Control of surface energy in TaSiC2 (P6_3mc) by thickness of a film with (10-10) faces

The task is to determine the thickness of a film with (10-10) faces at which the surface energy of TaSiC2 (P6_3mc) reaches 1.91 J/m², within 0.01 J/m². This is addressed by calculations with PBEsol in Quantum ESPRESSO. Calculations are available only at the following settings: 5.5, 8.3, 11.1 and 13.9 Å.

At 13.9 Å, the initial run gives 1.72 J/m². With the first run at the limit of the range giving too low a value, the remaining settings all lie on one side of it. Of these, 8.3 Å is taken next. The result is 1.84 J/m².

As the last step was in the right direction but too small, the setting is advanced to 5.5 Å. The result is 1.91 J/m². The result is close enough to the target, and the search stops after three runs.